The task is to find, among 11 crystals of space group R-3, one with a minimum direct gap of 3.798 eV within 0.100 eV. Candidates are calculated one after another using HSE06@PBE in GPAW. Structural relaxation was done beforehand, with PBE. The table below lists the mean atomic mass of each candidate, which is already known.

| candidate | mean atomic mass (u) |
|---|---|
| Ba2TaBiO6 | 76.1 |
| MoPbH2O6 | 40.1 |
| CaZrO3 | 35.9 |
| MgGeO3 | 29.0 |
| Ba2MgB6O12 | 26.5 |
| Na2TaAsO6 | 39.8 |
| KSbO3 | 41.8 |
| CaPtB2O6 | 35.3 |
| ZnSiCl6 | 38.3 |
| Y6TeO12 | 44.9 |
| Li2MgSi2O6 | 17.3 |

Among crystals of space group R-3, a higher mean atomic mass has mostly gone with a smaller minimum direct gap in earlier results. This helps us decide which candidate to try.

1. First, KSbO3 is calculated, giving a minimum direct gap of 4.433 eV.
2. To bring the value down, we pick a crystal with a higher mean atomic mass: Y6TeO12, at 44.9 u. This gives 4.400 eV.
3. The result is above the target, so we move to a crystal with a higher mean atomic mass. We choose Ba2TaBiO6 (76.1 u), which gives 3.808 eV.

This crystal meets the requirement, so no further candidates need to be checked.